## The ionisation energy of films that contain boron: a search for a target value

Which crystal should we pick? The candidates are 11 films that contain boron. The goal is an ionisation energy of 5.79 eV, within 0.10 eV. We compute the ionisation energy of each candidate separately, with LDA in VASP. The structures used here were not relaxed with the same method. They had been relaxed with PBE first.

Earlier calculations give the band gap of each candidate. They are listed below.

| candidate | crystal structure | film | band gap (eV) |
|---|---|---|---|
| B7As2P5(110) | – | 11 Å, As at the surface | 0.250 |
| BN(110) | zinc blende | 7.7 Å | 2.320 |
| B7P5N2(110) | – | 11 Å, N at the surface | 0.317 |
| BP(110) | – | 11 Å, P at the surface | 0.156 |
| AlBAs2(110) | C2/m | 3.5 Å | 0.223 |
| AlB2N3(100) | Imm2 | 6.8 Å | 2.153 |
| LiBC(11-20) | P6_3/mmc | 5.5 Å | 0.765 |
| LaBO3(010) | P2_1/m | 10.3 Å | 3.669 |
| LiGeBO4(100) | I-4 | 4.6 Å | 3.716 |
| Ca3BN3(110) | P4/mmm | 5.1 Å | 0.873 |
| AlBN2(11-20) | P3m1 | 8.6 Å | 2.677 |

Among films that contain boron, a larger band gap mostly goes with a higher ionisation energy. This guides our choice. The first candidate is LiGeBO4(100). Its ionisation energy comes out at 7.25 eV. Above the target, so the next candidate should have a smaller band gap. AlB2N3(100), at 2.153 eV, gives 5.83 eV. That is our crystal. In total we made two runs.